This section searches 14 films that contain magnesium for an ionisation energy of 5.35 eV, with a tolerance of 0.09 eV. We compute the ionisation energy of one candidate after another with PBE in VASP 6.6.1. The table below lists the band gap for every candidate, taken from earlier calculations.

```
candidate          crystal structure    film  band gap (eV)
MgZn3O4(11-20)                  R-3m   6.1 Å            0.5
Mg2SO(110)                    P4/mmm  19.4 Å            3.0
Mg5Se2S3(11-20)                  R3m   6.2 Å            2.9
Mg2Si(110)              antifluorite   4.5 Å            0.6
MgTiCu2O4(010)                  C2/m   7.6 Å            0.6
Mg2AsI(11-20)                    R3m   8.8 Å            1.3
Sr2MgWO6(100)                   I4/m  11.3 Å            2.1
MgTe(10-10)                   P6_422  10.3 Å            1.9
Mg3Te2Se(10-10)               P6_3mc  11.7 Å            2.1
MgPbO2(100)                   P4/nmm   6.4 Å            2.1
BaMg2P2(11-20)                 P-3m1  11.0 Å            1.2
Mg4SiGe(11-20)                  R-3m   9.0 Å            0.4
MgSnO3(0001)                     R-3   9.5 Å            2.9
MgZn3Se2S2(11-20)               P3m1   8.0 Å            2.3
```

Earlier calculations on films that contain magnesium reveal a trend: the crystals with a larger band gap mostly show a higher ionisation energy as well. The search follows this trend.

We begin with Mg2SO(110), which gives 5.54 eV.

The value lies above the target. We therefore choose Mg5Se2S3(11-20), with a smaller band gap of 2.9 eV, and obtain 6.02 eV.

Contrary to the rule of thumb, Mg5Se2S3(11-20) takes us further from the target. The band gap alone does not decide the outcome, and the search goes on. Since the result exceeds the target, the next candidate has a smaller band gap. We take Sr2MgWO6(100) (2.1 eV) and find 5.35 eV.

The result meets the target of 5.35 eV, so this crystal is the one sought.